Task: find which of 8 crystals of four elements has an effective hole mass of 0.591 mₑ within 0.060 mₑ, calculating the effective hole mass with mBJ in VASP 6.6.1 for one candidate at a time. Each structure was first relaxed with PBEsol.

Earlier calculations give the band gap of each candidate:

| candidate | band gap (eV) |
|---|---|
| Ge4SnTe2Se3 (R3m) | 0.4 |
| TiSi2SnO8 (Immm) | 3.0 |
| In2Cu2SeS3 (C2) | 0.6 |
| Mg4Te2SeS (P3m1) | 2.9 |
| Sr2ZrTiO6 (Amm2) | 3.6 |
| LiInH2F2 (R3m) | 4.9 |
| Y6ScAlN8 (C2/m) | 1.1 |
| HfZnSi2O7 (C2) | 6.3 |

Among crystals of four elements, a larger band gap has mostly gone with a larger effective hole mass in earlier results, and the choice follows this.

Ge4SnTe2Se3 comes first and yields 0.075 mₑ. Too low. Next is Y6ScAlN8, whose band gap is larger (1.1 eV). Result: 0.466 mₑ. Too low, hence TiSi2SnO8, with band gap 3.0 eV, which is larger. It gives 1.880 mₑ. The result is too high. Mg4Te2SeS, with the smaller band gap of 2.9 eV, follows and gives 0.658 mₑ. The search closes without a find. Between 1.1 eV and 2.9 eV, where the results and the guiding rule put the band gap of the wanted crystal, there is no untried candidate. Of all results, the one for Mg4Te2SeS came closest, at 0.658 mₑ.